Among 12 crystals that contain titanium, which one has a formation energy of -3.16 eV/atom to within 0.10 eV/atom? I find out by calculating candidates one by one with PBEsol, in VASP. I list the volume per atom of each candidate as found in earlier calculations.

```
candidate,structure,volume per atom (Å³)
Ba4TiTa2FeO12,I4/mmm,13.21
ZrHf2TiSi4,Pmmm,16.43
TiCu4Ir,F-43m,12.31
TiNb,P3m1,17.28
La2TiZnO6,R-3,12.10
TiCdCu2Te4,I-42m,28.09
TiTa2VSi8,Cm,14.07
KLaZrTiO6,I-4,12.69
TiCdP2,R3m,22.81
ThTi2O6,C2/c,11.98
Na2TiMoO6,P4/mmm,11.43
Y2HfTiO7,Imma,12.14
```

The choice is guided by a trend seen earlier for crystals that contain titanium. Where the volume per atom is larger, the formation energy is mostly higher as well.

For TiCdP2, the first candidate, the result is -0.20 eV/atom.

Since the result lies above the target, I choose a candidate with a smaller volume per atom. It is KLaZrTiO6 (12.69 Å³), and the result is -3.21 eV/atom.

The search is complete after two runs, since this is the crystal sought.